Choosing among crystals of three elements by elastic constant C11

Which of 10 crystals of three elements has an elastic constant C11 of 80 GPa, to within 10 GPa? The elastic constant C11 is calculated for one candidate at a time, with SevenNet-l3i5 in SevenNet.

The following table gives the volume per atom for each candidate, as found in earlier calculations.

```
candidate          volume per atom (Å³)
Ta6FeNi (Pm-3)                     16.8
Mo2SiC (P-6m2)                     12.7
FeCoNi2 (R-3m)                     10.9
ZrSi2Ge3 (I-4m2)                   23.5
Ni2AgSn (Heusler)                  14.9
Hf3C2N (I4/mmm)                    12.3
Ni5Pd2Pt (P4/mmm)                  12.8
InAuSe (P4/mmm)                    30.2
TaW2N3 (P-6m2)                     10.4
Al4CuRu (I422)                     15.6
```

For crystals of three elements, previous calculations suggest that as the volume per atom rises, the elastic constant C11 tends to fall. We choose the next candidate on that basis.

We start with Ni2AgSn. Its elastic constant C11 is calculated to be 126 GPa.

Too high. A larger volume per atom should help, so Ta6FeNi is next, with a volume per atom of 16.8 Å³. It gives 347 GPa.

This result for Ta6FeNi goes against the rule of thumb, moving away from the target. The volume per atom is evidently not the only factor, so the search goes on. Since the value is too high, we try InAuSe, whose volume per atom is larger at 30.2 Å³. The result is 78 GPa.

The target of 80 GPa is met within the tolerance, so this is the crystal we wanted.